**The minimum direct gap of crystals of space group P-4m2 and the search for a wanted value**

The aim of this search is to find which of 11 crystals of space group P-4m2 has a minimum direct gap of 1.564 eV, within 0.100 eV. The minimum direct gap is calculated with G0W0@PBE in VASP for one candidate at a time. Structural relaxation had been carried out with PBE before the properties were calculated.

The table below lists the candidates together with their mean atomic mass, which is already known.

| candidate | mean atomic mass (u) |
|---|---|
| Zr3HfSe8 | 90 |
| HfPbO4 | 75 |
| RbScZnN2 | 45 |
| Ba2Hf2N3F3 | 73 |
| YTaO4 | 56 |
| ScInN2 | 47 |
| ScAlN2 | 25 |
| SiC3 | 16 |
| Al3GaSb2P2 | 57 |
| Zr3HfO8 | 48 |
| Zr3HfS8 | 59 |

For crystals of space group P-4m2, it is known from earlier results that the mean atomic mass and the minimum direct gap mostly move in opposite directions: those with a higher mean atomic mass tend to have a smaller minimum direct gap. This served as a guide in choosing. The first calculation is made for Zr3HfSe8 and gives 0.848 eV. This is too low, so a crystal with a lower mean atomic mass is tried next: HfPbO4, whose mean atomic mass is 75 u. It gives 0.865 eV. Since the result lies below the target, the next candidate should have a lower mean atomic mass. This is Zr3HfS8, with 59 u, and its calculation gives 1.504 eV. Since this lies within the tolerance, the crystal in question is the one sought, and the search stops after three runs.